Finding the pressure that gives ScNbFe4 (P-6m2) a chosen mean nearest-neighbour distance

This section finds the pressure at which ScNbFe4 (P-6m2) has a mean nearest-neighbour distance of 2.5250 Å, within 0.0050 Å. The runs use PET-OMat-S in UPET 0.3.1. Values can be obtained at 0, 2.5, 5 and 7.5 GPa, but not in between.

The search starts at 5 GPa. This gives 2.5083 Å. The result so far is too low. Since pressure usually brings the atoms closer together, the next setting is 2.5 GPa. It gives 2.5343 Å. The search ends without a match. 2.5 GPa and 5 GPa are adjacent settings, and their results bracket 2.5250 Å. Neither is close enough. 2.5 GPa comes closest, at 2.5343 Å. Between the two, a straight line crosses 2.5250 Å at about 3.4 GPa.